Among 8 crystals of space group P-6m2, the search looks for an elastic constant C13 of 129.89 GPa, allowing 2.00 GPa. Each candidate is calculated separately with MEAM in LAMMPS 22 Jul 2025.

Known values of the mean nearest-neighbour distance, from previous calculations, for all candidates:

| candidate | mean nearest-neighbour distance (Å) |
|---|---|
| Fe2CoNi | 2.52 |
| Ti7V | 2.85 |
| CrNi3 | 2.50 |
| Co5Pd3 | 2.53 |
| Co5Cu | 2.49 |
| FeCo9 | 2.49 |
| Al3Co | 2.57 |
| MnCo3 | 2.50 |

Earlier results for crystals of space group P-6m2 show that those with a larger mean nearest-neighbour distance mostly have a lower elastic constant C13. This guides the choice of candidates.

Run 1: CrNi3, with an elastic constant C13 of 100.46 GPa. Since the value is below the target, the search moves to a smaller mean nearest-neighbour distance. Co5Cu, at 2.49 Å, yields 130.84 GPa. The crystal meets the criterion, so no further candidate is needed. Total: two runs.